The task is to pick, from 10 crystals that contain yttrium, a crystal with a density of 4.570 g/cm³ within 0.070 g/cm³. We calculate the density with PET-OMat-S+D3(BJ) in UPET, one candidate at a time.

We already know the mean atomic mass of every candidate, as the table below shows.

| candidate | structure | mean atomic mass (u) |
|---|---|---|
| YSc3Al2N6 | C2 | 30 |
| YSc2Ga3N6 | C2 | 39 |
| LaYSe3 | Pnma | 93 |
| YBiSe2S | R3m | 98 |
| YAl2InN4 | P4/mmm | 39 |
| YAlSe3 | P6_3/mmc | 71 |
| YVO4 | I4_1/amd | 34 |
| YScB2S6 | R-3 | 35 |
| YInSe2S | R3m | 79 |
| Y2Sc3In2N7 | R3m | 46 |

Earlier results help here. Among crystals that contain yttrium, those whose mean atomic mass is higher mostly have a density that is higher, and this guides the choice. We begin with YBiSe2S, which gives 6.029 g/cm³. This is too high, so we turn to a crystal with a lower mean atomic mass: YAlSe3, with 71 u. It gives 4.659 g/cm³. The result is too high. Following the rule of thumb, we pick Y2Sc3In2N7, which has a lower mean atomic mass of 46 u, and obtain 6.062 g/cm³. Here the rule of thumb fails: Y2Sc3In2N7 lies further from the target, which shows that the mean atomic mass is not the only factor. Being above the target, this points to a lower mean atomic mass, so we try YSc3Al2N6 at 30 u. It yields 4.564 g/cm³. This is the crystal that was sought, so the search ends here.